Finding a crystal with a given Debye temperature among crystals of two elements

Which of 9 crystals of two elements has a Debye temperature of 308.74 K, within 9.00 K? We calculated the Debye temperature one candidate at a time with SOGGA in VASP. Earlier calculations give the volume per atom of each candidate, listed below.

| candidate | volume per atom (Å³) |
|---|---|
| HfSe (NiAs type) | 18.42 |
| MnSe (NiAs type) | 16.87 |
| Nb3W (Fm-3m) | 16.80 |
| HgS (wurtzite) | 25.19 |
| HgSe (wurtzite) | 28.66 |
| InAs (rock salt) | 22.24 |
| PtPb2 (fluorite) | 24.77 |
| ZrSe (NiAs type) | 19.07 |
| NiSe (NiAs type) | 14.53 |

Since crystals of two elements with a larger volume per atom have mostly shown a lower Debye temperature in earlier results, the candidates are chosen with this in mind.

We started with ZrSe, which gives 420.44 K. The value is above the target, and the next candidate therefore has a larger volume per atom. For PtPb2, with 24.77 Å³, the result is 129.52 K. A straight line through the last two results puts the target at a volume per atom of about 21.26 Å³. Of the remaining candidates, InAs (22.24 Å³) comes nearest, and it gives 240.01 K. Taken together, the results so far and the rule guiding the search place the wanted crystal at a volume per atom between 19.07 Å³ and 22.24 Å³, but none of the remaining untried candidates falls in that range. The closest result was that of InAs, at 240.01 K, so the search ends here after three runs without a match.